# A crystal with the wanted ionisation energy among films that contain cadmium

Target: an ionisation energy of 3.458 eV, within 0.100 eV, for one of 11 films that contain cadmium. Calculations are done one at a time with PBEsol in Quantum ESPRESSO 7.5. Listed here: band gap for every candidate, taken from earlier calculations.

| candidate | crystal structure | film | band gap (eV) |
|---|---|---|---|
| Cd4As2S(11-20) | P3m1 | 6.7 Å | 1.04 |
| Zn2Cd2SeS3(11-20) | – | 8 Å, Se at the surface | 2.09 |
| MgCd3Se2S2(010) | Cm | 4.2 Å | 2.26 |
| CdS(110) | zinc blende | 10.3 Å | 1.52 |
| Zn4CdTe5(11-20) | R3m | 8.7 Å | 1.71 |
| CdHgS2(10-10) | P6_3mc | 10.8 Å | 0.62 |
| CdGeO3(11-20) | R-3c | 7.9 Å | 1.04 |
| RbYCdAs2(010) | Cmc2_1 | 22.5 Å | 0.41 |
| CdO(11-20) | wurtzite | 5.4 Å | 0.86 |
| AlInCdO4(11-20) | R3m | 5.0 Å | 1.00 |
| KCdSb(100) | P4/nmm | 4.8 Å | 0.54 |

Earlier results for films that contain cadmium show that those with a larger band gap mostly have a higher ionisation energy. This guides the choice.

For AlInCdO4(11-20), taken first, the ionisation energy is 5.699 eV. The result is above target. Next comes RbYCdAs2(010), whose band gap is smaller at 0.41 eV, and it gives 3.499 eV. Match found. The search ends with this crystal.